Goal: among 12 crystals of three elements, one with a bulk modulus of 74 GPa, within 7 GPa. Candidates run one by one with PET-OMAD-S in UPET. Earlier calculations give the volume per atom of each candidate:

```
candidate  structure  volume per atom (Å³)
Al3Ga5Au4      P-43m                18.374
HfAlB4          Pmmm                 9.170
Pd4TeSe7        P3m1                19.680
Ga2PN          P-4m2                15.352
CuAgAu          I4mm                14.993
Ca2MgSe3       P-3m1                23.476
AlB5N6          P3m1                 6.620
CuScO2      P6_3/mmc                12.550
KSnBi         P6_3mc                37.623
Cd2TeS        Pmn2_1                29.051
Al2AsN          P3m1                15.946
CdHgP4          F222                21.839
```

For crystals of three elements, earlier results link a larger volume per atom mostly to a lower bulk modulus, which guides the next choice.

Run 1 is Al3Ga5Au4, with bulk modulus at 92 GPa. To bring the result down, Pd4TeSe7 was tried, having a larger volume per atom of 19.680 Å³. It gives 71 GPa. This crystal lies within tolerance of the target, and the search is complete.